This section seeks, among 11 crystals of three elements, a crystal whose shear modulus equals 85.9 GPa to within 3.0 GPa, with each candidate calculated in turn using PBE+D3 as implemented in CP2K 2026.2. The table below gives the volume per atom of the candidates, taken from earlier calculations.

```
candidate             volume per atom (Å³)
AlInBi2 (R3m)                         36.0
BiSb3S6 (R3m)                         24.9
Ga2SeS (P-6m2)                        23.6
Mg3CdO4 (Pm-3m)                       11.0
GaInS3 (R3c)                          20.4
LiAgS (half-Heusler)                  17.2
Ga4SbP3 (P-43m)                       22.7
Cd2SeS (P-4m2)                        27.1
ZnSiN2 (R3m)                          10.6
ZnCdTe2 (P3m1)                        32.0
Ca4SbAs (I4mm)                        29.1
```

Among crystals of three elements, a larger volume per atom has mostly gone together with a lower shear modulus in earlier results, which provides a guide for the search.

Starting with LiAgS, the calculation gives a shear modulus of 17.1 GPa. With the value too low, the next choice is ZnSiN2, which has a smaller volume per atom of 10.6 Å³ and gives 88.3 GPa. This crystal is therefore the one that was sought, and the search ends here.